The aim is to find which of 12 sheets that contain iodine has an energy above the bulk of 0.36 J/m², within 0.01 J/m². The energy above the bulk is calculated with PBE+D3(BJ) in Quantum ESPRESSO 7.5, one candidate at a time.

From earlier calculations, the mean nearest-neighbour distance is known for every candidate. The values are shown below.

| candidate | form | mean nearest-neighbour distance (Å) |
|---|---|---|
| BiSbS2I2 | 2 layers | 2.76 |
| LaCI | 2 layers | 2.36 |
| LaI2 | 3 layers | 3.34 |
| Sr2CuI2O2 | single layer | 2.56 |
| LiInI2Br2 | 2 layers | 2.77 |
| Ag4I2BrCl | 2 layers | 2.74 |
| PbI2 | 4 layers | 3.24 |
| LaIO | 2 layers | 2.75 |
| MgI2 | single layer | 2.92 |
| CdI2 | single layer | 3.01 |
| HgI2 | single layer | 2.84 |
| Be2PI | single layer | 2.17 |

In earlier results for sheets that contain iodine, those with a larger mean nearest-neighbour distance mostly had a lower energy above the bulk. The search relies on this trend when choosing candidates.

The calculation for BiSbS2I2, the first candidate, gives 0.60 J/m².

The result lies above the target, so the search turns to LaI2, whose mean nearest-neighbour distance of 3.34 Å is larger. Its calculated value is 0.35 J/m².

Since this result is within the tolerance of the target value, the search among the candidates is complete.